To find the biaxial strain in the (110) plane that gives AlP (zinc blende) a volume per atom of 19.760 Å³ (within 0.040 Å³), we ran a series of PBEsol calculations in GPAW 26.7.0. Only the settings -3, -2, -1 and 0 % can be used here, so any value in between has to be judged from these runs.

At 0 %, the result is 20.533 Å³.

The current value is too high, and stretching a crystal usually gives it more volume. This points to -1 % as the next setting. The run gives 20.264 Å³.

Fitting a straight line to the last two runs gives about -2.9 %. The nearest available setting, -3 %, yields 19.756 Å³.

That meets the target within the tolerance, which ends the search after three runs.